For CdAs2O6 (P-31m) we ask which biaxial strain in the (0001) plane gives a static permittivity of 10.61 within 0.06. The answer comes from a series of PBEsol calculations carried out in VASP. The available settings are -1.5, -0.75, 0, +0.75 and +1.5 %, and no others can be used for a run.

At 0 %, the starting point, the result is 11.06. Too high. With only one point we do not yet know which way to move, so we run at -0.75 % and get 10.81.

Fitting a straight line through the last two results gives about -1.35 %. The next run is at -1.5 %, as close as we can get, and it gives 10.59. With this, we are within the tolerance of the target, and no further runs are needed.